In this search, the setting that changes is the biaxial strain in the (001) plane, and the goal is a density of 11.95 g/cm³ for TiTa4VC4 (C2/m), within 0.02 g/cm³. All runs use PET-OMat-S in UPET 0.3.1. The calculations can only be carried out at a fixed set of settings, namely -1, 0, +1 and +2 %.

The first run, at 0 %, gives 11.78 g/cm³.

With the current result too low, physics offers a clear hint: stretching a crystal usually lowers its density. Following that hint, the search moves to -1 %, which gives 11.94 g/cm³. The value now falls within the accepted range around the target, so the search is complete after two runs.